Setting the volume per atom of CsSnI2Br (P4/mmm) by varying the biaxial strain in the (001) plane

The task is to find the biaxial strain in the (001) plane at which CsSnI2Br (P4/mmm) has a volume per atom of 45.186 Å³, to within 0.100 Å³. Each run uses PBEsol in VASP 6.6.1. Runs can only be done at -1.5, -0.75, 0, +0.75 and +1.5 %. Nothing in between is available.

A first run at 0 % gives a value of 43.978 Å³. The value so far is too low. Since stretching a crystal usually gives it more volume, the next run moves to +0.75 %, which gives 44.556 Å³.

Joining the last two results by a straight line gives about +1.57 % for the target. At +1.5 %, the nearest setting, the result is 45.140 Å³. This lies within the tolerance, and the search ends.

The following table summarizes every run so far, in chronological order.

```
strain (%)  volume per atom (Å³)
0                         43.978
0.75                      44.556
1.5                       45.140
```